We are looking for a crystal among 11 crystals of space group P-4m2 whose mean nearest-neighbour distance is 2.433 Å, to within 0.030 Å. Each candidate is calculated with PET-OMat-S+D3(BJ) in UPET, one after the other.

To guide the choice, the table gives the mean atomic mass of every candidate, which we already have.

| candidate | mean atomic mass (u) |
|---|---|
| AlInAs2 | 73 |
| Zn3CdO4 | 47 |
| ZrTiCo2Sb2 | 83 |
| ZnHgI4 | 129 |
| InAlN2 | 42 |
| CsMgAgSe2 | 85 |
| Al7GaAs8 | 54 |
| GaInSb2 | 107 |
| ZnHgCl4 | 68 |
| Zn3CdSe4 | 78 |
| Zn3CdS4 | 55 |

A useful guide comes from earlier results for crystals of space group P-4m2: where the mean atomic mass is higher, the mean nearest-neighbour distance is mostly larger as well.

The search begins with Zn3CdSe4, with a mean nearest-neighbour distance of 2.481 Å. The result is above the target, which points to a crystal with a lower mean atomic mass. Next is AlInAs2 (73 u), giving 2.512 Å. The result for AlInAs2 moved away from the target, against the rule of thumb, so the mean atomic mass is not all that counts. Since the value is too high, we picked ZnHgCl4, which has a lower mean atomic mass of 68 u. The result is 2.416 Å. This crystal is the one we were looking for, so the search stops here.